This search targets a mean nearest-neighbour distance of 2.448 Å (within 0.001 Å) for ZnSe (wurtzite) by varying the biaxial strain in the (0001) plane. All runs use PBEsol in VASP. Calculations were feasible at -1.5, -0.75, 0, +0.75 and +1.5 % and at no other setting.

The initial run at -0.75 % gives a value of 2.431 Å.
At this point my result was too low. It is known that stretching a crystal usually moves its atoms apart, so the next setting I chose was 0 %, and it yielded 2.441 Å.
From a linear estimate based on the last two runs, I expect the target near +0.53 %. I run the closest available setting, +0.75 %, and obtain 2.448 Å.
The result agrees with 2.448 Å within the tolerance, which concluded the search. In total I made three runs.